Target: a band gap of 4.24 eV for Zn2SeS (P3m1), within 0.04 eV. Setting varied: thickness of a film with (11-20) faces. Method: PBE0+D3(BJ)-ATM in the unnamed plane-wave code. The crystal structures were relaxed with r2SCAN before these calculations. Values are available at 3.9, 5.8, 7.8 and 9.7 Å. Other settings have no entries.

We start at 9.7 Å. This gives 3.96 eV. At the end setting of the first run, the value was too low. So the search can only move one way. 7.8 Å comes next, with a result of 4.15 eV. Moving further in the same direction, we run at 5.8 Å. This gives 4.26 eV. This is close enough to 4.24 eV. The search is complete.